The question here is which of 10 crystals that contain tin has an effective electron mass of 0.60 mₑ, within 0.02 mₑ. We calculate the effective electron mass one candidate at a time with PBE+D3(BJ) in VASP 6.6.1. The geometry of each crystal comes from an earlier relaxation with PBE.

We start from what earlier calculations tell us about the band gap of each candidate:

```
candidate            band gap (eV)
Si4SnC5 (P3m1)               0.620
CsRbSn2Br6 (P4/mmm)          0.652
Zn4SiGeSn2O12 (R3)           1.456
SnSiO4 (C222_1)              2.958
Si2GeSnO8 (C2)               3.295
SnO2 (C222_1)                2.051
ZnSnO3 (C2/m)                0.636
Si5SnC6 (P31m)               2.469
Zn2GeSnO6 (R3)               1.631
Si4SnC5 (I-4m2)              1.137
```

Among crystals that contain tin, earlier results show that a larger band gap mostly comes with a larger effective electron mass. This guides which candidate we try next.

We start with SnSiO4, and its effective electron mass comes out as 0.57 mₑ.

This is below the target. The next crystal is Si2GeSnO8, whose band gap of 3.295 eV is larger. It gives 0.61 mₑ.

This one works: Si2GeSnO8 gives 0.61 mₑ. That makes two runs altogether.